Among 11 crystals of space group P-6m2, one with a maximum zone-centre phonon frequency without LO shift of 313 cm⁻¹, within 20 cm⁻¹, is to be found. Candidates are calculated one by one with PET-MAD-S 1.6 in UPET 0.3.1.

Before the search, we gather the volume per atom of each candidate from earlier calculations into a table.

| candidate | volume per atom (Å³) |
|---|---|
| HfTi5N6 | 9.8 |
| ScV2N2Cl | 12.2 |
| RbSr2AsI2 | 39.4 |
| Mg2MoN2Cl | 12.9 |
| Nb2Mo3N5 | 10.4 |
| Zr2Mo3N5 | 11.0 |
| HfMo2N3 | 10.6 |
| HfAlN2F | 11.3 |
| Al3Cd | 17.6 |
| KZrPBr2 | 31.4 |
| Ca2Y2Sb2C | 29.2 |

For crystals of space group P-6m2, earlier results suggest that the maximum zone-centre phonon frequency without LO shift tends to be lower when the volume per atom is larger. We let this guide the search.

A calculation for Zr2Mo3N5 comes first and yields 604 cm⁻¹.

Too high. We therefore choose Ca2Y2Sb2C, whose volume per atom is larger (29.2 Å³), and find 414 cm⁻¹.

From a straight line through the last two results we estimate a volume per atom of 38.9 Å³. The nearest candidate left is RbSr2AsI2, with 39.4 Å³, giving 168 cm⁻¹.

The linear estimate from the last two results is a volume per atom of about 33.4 Å³. We take KZrPBr2, whose volume per atom of 31.4 Å³ is nearest, and obtain 331 cm⁻¹.

That matches the target of 313 cm⁻¹, and the search is complete.